## Which strain along [100] under uniaxial stress gives PdPt3Si2Ge2 (Pm) the wanted transverse strain

Runs with PBEsol in VASP are used to locate the strain along [100] under uniaxial stress at which the transverse strain of PdPt3Si2Ge2 (Pm) equals −0.54 %, within 0.06 %. Available settings for the runs: -1.6, -0.8, +0.8 and +1.6 %. No other values can be run.

Starting at +0.8 %, the result is −0.28 %. With the value too high, +1.6 % is taken next, since a crystal that is stretched in one direction usually shrinks across it. Obtained: −0.55 %.

That meets the target −0.54 % within tolerance. Search stopped after two runs. The interpolated setting for exactly −0.54 % is about +1.570 %.